# Searching among point defects in crystals that contain manganese for a prescribed substitution energy

Among 10 point defects in crystals that contain manganese, a crystal with a substitution energy of 0.714 eV within 0.080 eV is sought. The candidates are calculated one after another with PET-OMat-S in UPET 0.3.1.

Earlier calculations provide the change in volume per atom for each candidate, as summarized below.

```
candidate,crystal structure,defect,change in volume (%)
MnFeCo6,Pmm2,"Ni-doped, cell of 32 atoms",0.18
MnCo2Ge,Heusler,"Ga-doped, cell of 32 atoms",-0.22
MnAlFe2,Heusler,"Zn-doped, cell of 32 atoms",1.23
MnPt3,Cu3Au type,"Pd-doped, cell of 32 atoms",-0.03
CaMn2Sb2,P-3m1,"Sn-doped, cell of 30 atoms",-0.08
MnCoTe,half-Heusler,"Zn-doped, cell of 24 atoms",4.06
MnSiN2,Pna2_1,"In-doped, cell of 32 atoms",2.80
MnGaNi,P6_3/mmc,"Cu-doped, cell of 36 atoms",-0.15
VMn2Al,Heusler,"In-doped, cell of 32 atoms",1.86
MnGa2Se4,I-4,"Cr-doped, cell of 35 atoms",0.02
```

Among point defects in crystals that contain manganese, a larger change in volume per atom has been found in earlier results to go mostly with a higher substitution energy, and the selection was guided accordingly.

The first candidate is Zn-doped MnCoTe, for which a substitution energy of 1.689 eV is obtained.

This result is too high, so a crystal with a smaller change in volume per atom is taken next: In-doped MnSiN2, with a change in volume per atom of 2.80 %. It gives 3.427 eV.

The value for In-doped MnSiN2 does not follow the rule of thumb and lies further from the target. Other factors besides the change in volume per atom must therefore play a role, and the search goes on. To lower the result, a crystal with a smaller change in volume per atom is selected: Ga-doped MnCo2Ge (-0.22 %). Its calculation yields -0.080 eV.

A linear estimate from the two most recent results suggests a change in volume per atom of roughly 0.46 %. The closest candidate left is Ni-doped MnFeCo6, at 0.18 %, which yields -0.012 eV.

The value is too low, and Zn-doped MnAlFe2, having a larger change in volume per atom of 1.23 %, is therefore examined. It gives 0.666 eV.

This crystal is therefore the one that was sought, and the search was concluded after five runs.